**Pressure and the mean nearest-neighbour distance of ScAlO3 (R-3c)**

The task is to locate the pressure for which the mean nearest-neighbour distance of ScAlO3 (R-3c) equals 1.8747 Å, with a tolerance of 0.0020 Å. All runs use PBEsol in VASP. Because the runs were restricted to 0, 5, 10, 15 and 20 GPa, intermediate settings are not considered here.

A first calculation is made at 5 GPa and gives 1.8978 Å. As the result is too high and pressure usually brings the atoms closer together, the search moves to 15 GPa. That run gives 1.8734 Å. With this value inside the tolerance, no further runs are needed. An interpolation between the calculated points places exactly 1.8747 Å at about 14.47 GPa.